## Finding the strain along [010] under uniaxial stress that gives GaInAsP (Pmm2) a chosen maximum zone-centre phonon frequency without LO shift

At what strain along [010] under uniaxial stress does the maximum zone-centre phonon frequency without LO shift of GaInAsP (Pmm2) reach 308.9 cm⁻¹, to within 0.4 cm⁻¹? We answer this with calculations using PBE in VASP. Only the settings -1.2, 0, +1.2 and +2.4 % are open to calculation, and no values in between can be tried.

Our first calculation is made at 0 %. It gives 306.0 cm⁻¹. The value is too low, but from one run we cannot tell the direction. So we try +2.4 %, which gives 300.9 cm⁻¹. By a straight-line estimate from the two latest runs, we need about -1.4 %. The closest setting is -1.2 %, which gives 308.9 cm⁻¹. This is within the tolerance, and the search ends here after three runs.